### Locating a desired effective electron mass among crystals that contain aluminium

We sought, among 16 crystals that contain aluminium, one with an effective electron mass of 0.15 mₑ, within 0.02 mₑ. The effective electron mass was calculated for one candidate at a time, using PBEsol in VASP.

For each candidate, the table below lists the band gap from earlier calculations.

| candidate | band gap (eV) |
|---|---|
| AlAuO2 (P6_3/mmc) | 0.72 |
| Al5In2P7 (I-4m2) | 1.31 |
| AlGaTlP3 (P3m1) | 0.51 |
| Sc3AlN4 (Imm2) | 0.77 |
| Al3GaIn4As4P4 (P1) | 0.93 |
| Sc3Al2GaN6 (P3m1) | 2.59 |
| Ga3AlN4 (R3m) | 2.13 |
| Al3In4As7 (C2) | 0.52 |
| GaAlSb2 (Ima2) | 0.35 |
| Al4Sb2AsP (P-42m) | 0.57 |
| AlGaTl2Se4 (I-42m) | 0.31 |
| ScAlCu2O4 (P-3m1) | 1.89 |
| Al4InN5 (Immm) | 3.05 |
| GaAlP2 (Pmc2_1) | 1.32 |
| AlGaInP3 (Pmm2) | 1.21 |
| Al2PbB2O7 (R32) | 4.42 |

Among crystals that contain aluminium, a larger band gap has mostly gone with a larger effective electron mass in earlier results. The search was guided by this relation.

The first candidate, AlGaTlP3, gives an effective electron mass of 0.07 mₑ.

The result falls short of the target. Moving to a larger band gap, we calculated Sc3AlN4 (0.77 eV) and obtained 0.44 mₑ.

Following the linear estimate of about 0.57 eV for the band gap, the next candidate was Al4Sb2AsP (0.57 eV), which yields 0.16 mₑ.

Since its value matches the target of 0.15 mₑ within the tolerance, this crystal is the one that was looked for.